Finding the biaxial strain in the (001) plane at which GaInAs2 (P-4m2) reaches the wanted density

The task is to find the biaxial strain in the (001) plane at which GaInAs2 (P-4m2) has a density of 5.278 g/cm³, within 0.009 g/cm³. I use PBE calculations in VASP 6.6.1 for it. The available runs cover -1.5, -0.75, 0, +0.75 and +1.5 %, with nothing in between.

I start at 0 % and get 5.213 g/cm³. So far the value comes out too low. I choose −0.75 % next because stretching a crystal usually lowers its density, and it gives 5.255 g/cm³. Drawing a straight line through the last two results, I expect the target near −1.16 %. I run the nearest available setting, −1.5 %, and get 5.298 g/cm³. Although 5.278 g/cm³ falls between the results for the neighbouring settings −1.5 % and −0.75 %, neither of them comes within the tolerance, so the search ends without a match. Of the two, −1.5 % comes closest with 5.298 g/cm³, and interpolating linearly between them puts the target near −1.15 %.